The question addressed was which of 8 crystals of space group R3 attains a band gap of 2.4 eV, within 0.1 eV. The band gap was calculated successively for single candidates, using r2SCAN with GPAW. The geometries used were obtained from a preceding relaxation with PBE.

Known values of the mean atomic mass for the candidates are listed as follows.

| candidate | mean atomic mass (u) |
|---|---|
| NaH6SeO6F | 15 |
| ScAl2InO6 | 31 |
| InCuSn2O6 | 51 |
| ScAlBi2O6 | 59 |
| NaLiTa2O6 | 49 |
| ScAlGa2Se6 | 69 |
| Ru4SiGe3 | 81 |
| Ga3InO6 | 42 |

Among crystals of space group R3, a higher mean atomic mass has mostly been found together with a smaller band gap in earlier results. The choice of the next candidate is guided by this.

A first calculation for InCuSn2O6 gave 0.0 eV.

The value falls short of the target. Accordingly, ScAl2InO6, whose mean atomic mass is lower at 31 u, was calculated next and yielded 4.0 eV.

A linear estimate from the last two results indicated a mean atomic mass of about 39 u. The nearest remaining candidate, Ga3InO6 (42 u), yielded 2.4 eV.

This crystal meets the tolerance and is recorded as the result of the search, which required three runs.